This memo tracks a search: for GaAlN2 (R3m), what biaxial strain in the (0001) plane brings the band gap to 2.732 eV within 0.008 eV? Each run uses PBEsol in VASP. We can run the calculations at -1.6, -0.8, 0, +0.8 and +1.6 % and at no other settings.

The first run, at 0 %, gives 2.665 eV.

That is too low, and one run does not show which way to move, so the second run goes at +1.6 %. It gives 2.505 eV.

The straight line through the two most recent runs hits the target around −0.67 %. At −0.8 %, the nearest available setting, we get 2.717 eV.

The last step went the right way but not far enough, so we go further, to −1.6 %. It gives 2.756 eV.

This one does not converge on a setting. The target, 2.732 eV, lies between what −1.6 % and −0.8 % give, and both are outside the tolerance. −0.8 % comes closest with 2.717 eV. Linear interpolation suggests about −1.11 % would hit it.